Which of 13 crystals of two elements has a density of 6.663 g/cm³, within 0.200 g/cm³? I calculate the density with PBE+U in the unnamed code, one candidate at a time.

For all candidates, the mean atomic mass is known in advance:

| candidate | structure | mean atomic mass (u) |
|---|---|---|
| Mg3Cd | Cu3Au type | 46.33 |
| LuMg3 | Cu3Au type | 61.97 |
| CdO | rock salt | 64.20 |
| NdTe | rock salt | 135.92 |
| Mg3Sc | Cu3Au type | 29.47 |
| NdSe | rock salt | 111.61 |
| LuSc | WC type | 109.96 |
| TmMg3 | Cu3Au type | 60.46 |
| Na2O | Pn-3m | 20.66 |
| Mg3Al | Cu3Au type | 24.97 |
| MgO | rock salt | 20.15 |
| GdCd | CsCl type | 134.83 |
| FeF2 | rutile | 31.28 |

In earlier results for crystals of two elements, the density mostly rises with the mean atomic mass, so a higher mean atomic mass points to a higher density. I picked candidates on that basis.

My first calculation is for Mg3Sc and gives 2.123 g/cm³.

To bring the value up, I pick LuSc, with a higher mean atomic mass (109.96 u), and get 6.797 g/cm³.

This is the crystal I was looking for.